A search among crystals of space group I-4m2 for a chosen minimum direct gap

Which of 13 crystals of space group I-4m2 has a minimum direct gap of 0.6 eV, within 0.1 eV? To find out, I calculated the minimum direct gap of the candidates one at a time with r2SCAN in GPAW. For the structures themselves, I relied on an earlier relaxation with PBE. The table below lists the mean atomic mass of each candidate, which was known beforehand:

| candidate | mean atomic mass (u) |
|---|---|
| HfSi2SnO8 | 40 |
| TiSnO4 | 38 |
| HfTiO4 | 48 |
| Zn2HgTe2Se | 111 |
| LaNbSi2O8 | 35 |
| Al3BiSb2 | 89 |
| AlGa2SbAs2 | 73 |
| NbAlSi2O8 | 25 |
| AlIn2As2P | 73 |
| AlGa2As2P | 58 |
| AlIn2SbAs2 | 88 |
| TiSnSe4 | 80 |
| ScNbSi2O8 | 27 |

To choose the next candidate, I relied on earlier results for crystals of space group I-4m2: those with a higher mean atomic mass mostly show a smaller minimum direct gap.

1. The first candidate was HfTiO4, for which the minimum direct gap came out as 2.9 eV.
2. As the value was too high, I moved to Al3BiSb2, whose mean atomic mass of 89 u is higher. It gave 1.1 eV.
3. Since this exceeds the target, I turned to a crystal with a higher mean atomic mass, namely Zn2HgTe2Se (111 u), and obtained 0.6 eV.

The target is met by Zn2HgTe2Se, at 0.6 eV, after three runs in all.